On the strain along [100] under uniaxial stress required for a given minimum direct gap in Sr2HfSnO6 (P4/m)

Using VASP 6.6.1 and PBE, a series of runs was performed on Sr2HfSnO6 (P4/m) to locate the strain along [100] under uniaxial stress at which its minimum direct gap equals 3.62 eV within 0.01 eV. The available settings are limited to -0.8, 0, +0.8 and +1.6 %.

A first calculation at +0.8 % gives a value of 3.70 eV. Being above the target, the first value does not by itself indicate how to proceed, so +1.6 % is tried next and gives 3.62 eV. This agrees with the target of 3.62 eV within the tolerance, and the search ends after two runs.